For NbN (I4_1md), the share of N replaced by As is sought at which its volume per atom comes to 15.3 Å³, within 0.3 Å³, by means of r2SCAN calculations performed with VASP. Calculations are available only at 0, 25, 50, 75 and 100 %, so the answer can be given only in terms of these settings.

At 100 %, the initial run produces 17.6 Å³. The opening run used a setting at the limit of the range, and its value turned out to be too high. This left only one side of the range open, so the search moved on to 50 %, where the value was 15.4 Å³. The target is met at 50 %, where the value comes to 15.4 Å³, and two runs were needed in all.